### Adjusting share of Si replaced by Sb to reach a chosen lattice parameter a in Si3C (P-4m2)

Aim: find the share of Si replaced by Sb at which the lattice parameter a of Si3C (P-4m2) reaches 3.509 Å, within 0.005 Å. Calculations with PET-OMat-S in UPET answer this. The available settings are 0, 3.33, 8.33 and 16.67 %. No other setting can be run.

Start at 16.67 %. The run gives 3.538 Å.

The first run used a setting at one end of the range. Its value was too high. Only settings on one side remain. The next run uses 8.33 %. It gives 3.512 Å.

The result is close enough to the target. No further run is needed.